# LuYZrTa (Pmm2): setting the density of states near the Fermi level by pressure

Using GPAW 26.7.0 with r2SCAN, we look for the pressure at which the density of states near the Fermi level of LuYZrTa (Pmm2) comes to 0.846 states/eV per atom, to within 0.006 states/eV per atom. At settings other than 0, 2, 4 and 8 GPa, no runs can be done.

The search begins at 4 GPa, with a result of 0.890 states/eV per atom.

One point cannot show which way lowers the value, so a second run is made at 8 GPa: 0.846 states/eV per atom.

This falls within the tolerance, so the search for 0.846 states/eV per atom ends with two runs.